At which share of Sn replaced by Ge does the Young's modulus of Si5Sn3 (Pm) reach 124.2 GPa, within 2.0 GPa? We answer this with PBE calculations in VASP. The setting must come from the list 0, 33.3, 66.7 and 100 %, as these are the only values at which a run is possible.

A first calculation at 0 % returns 103.0 GPa. The search begins at one end of the available settings. The result lies below the target, which points the search inward. The run with 66.7 % follows and gives 124.9 GPa. This lies within the tolerance, and the search ends after two runs. The runs, interpolated, give 124.2 GPa exactly at about 64.6 %.